We look for the strain along [1-100] under uniaxial stress that gives ZrSnSeS3 (P3m1) a band gap of 0.372 eV, within 0.002 eV, using PBE+D3(BJ) calculations in VASP 6.6.1. You may choose from -1.5, -0.75, 0, +0.75 and +1.5 %, and no other settings are possible.

At 0 %, the first run gives 0.367 eV.

This is too low, and a single run does not show which way to go, so a second run is made at −1.5 %. It gives 0.243 eV.

That moved away from the target. Turning to the other side, a run at +0.75 % gives 0.372 eV.

This result lies within the tolerance, and the search ends here.